### A search of films that contain aluminium for a given band gap

We look for a band gap of 2.85 eV, within 0.10 eV, among 13 films that contain aluminium. Each candidate gets its own r2SCAN calculation in VASP.

Earlier calculations give the mean nearest-neighbour distance for each candidate. The values are listed below.

```
candidate         crystal structure    film  mean nearest-neighbour distance (Å)
TiAl3(111)               Cu3Au type   4.6 Å                               2.7214
CaLaAlO4(100)                  I4mm   3.7 Å                               2.0292
Al2B3As5(100)                    C2   4.1 Å                               2.0862
AlGa3As3P(010)                   Cm   6.0 Å                               2.3936
Al2AsP(110)                  Pmn2_1   6.8 Å                               2.3293
Al3Ni2Ru(100)                  Cmmm   8.1 Å                               2.4654
Al3GaInP5(11-20)                R3m   7.8 Å                               2.3484
ZnAl4Ni(100)                   I422   9.1 Å                               2.4161
AlN(110)                zinc blende   7.7 Å                               1.8362
AlSiP3(001)                    Pnma   9.1 Å                               2.2371
AlGaS3(010)                      Cc   6.4 Å                               2.2328
Al4CuRu(100)                   I422   8.9 Å                               2.5065
Al2BAs3(010)                   Imm2  22.8 Å                               2.2252
```

Earlier results for films that contain aluminium show that a larger mean nearest-neighbour distance mostly goes with a smaller band gap. This guides the choice among these candidates.

The first candidate is Al2BAs3(010). Its band gap comes out at 0.89 eV.

Too low. Next comes AlN(110), whose mean nearest-neighbour distance is smaller at 1.8362 Å. Its result is 2.84 eV.

This crystal meets the target. No further candidates are needed.